To answer at which biaxial strain in the (001) plane the density of MnN (I4/mmm) reaches 6.783 g/cm³ within 0.020 g/cm³, runs with PBEsol in VASP are carried out. Only the settings -1, 0, +1 and +2 % were available for the runs.

The first run, at 0 %, gives 6.718 g/cm³. It is known that stretching a crystal usually lowers its density. With the present value too low, the next run therefore uses -1 %, which yields 6.819 g/cm³. Between the neighbouring settings -1 % and 0 %, the results bracket the target of 6.783 g/cm³ without either falling inside the tolerance. The search therefore finds no suitable setting. Closest is -1 %, which gives 6.819 g/cm³, and a straight line between the two results meets the target at about -0.6 %.